This search looks through 10 crystals that contain palladium for a transverse speed of sound of 2.040 km/s, within 0.030 km/s. I ran PET-OMat-S calculations in UPET for one candidate after another. The candidates and their known mean atomic mass are as follows.

| candidate | structure | mean atomic mass (u) |
|---|---|---|
| Co3Pd2 | P-3m1 | 77.93 |
| Ca2AlPd2 | Fdd2 | 64.00 |
| NiPdGe2 | Pmm2 | 77.59 |
| PdPtSi | P-62m | 109.86 |
| MnNi4PdPt2 | Pmm2 | 98.29 |
| Co6CuPd | Pmm2 | 65.45 |
| FePd6Sb | P4/mmm | 102.02 |
| Co3Pd | Pmmm | 70.80 |
| InAu2Pd | Pmmm | 153.79 |
| Pd2SiGe | P4mm | 78.39 |

To choose among the candidates, I rely on earlier results for crystals that contain palladium, which show that those with a higher mean atomic mass mostly have a lower transverse speed of sound.

I began with Ca2AlPd2, whose transverse speed of sound I calculated as 2.223 km/s. Since the value exceeds the target, I took NiPdGe2, whose mean atomic mass is higher at 77.59 u. The result was 2.052 km/s. That matches the target of 2.040 km/s within the tolerance, so this is the crystal I was after.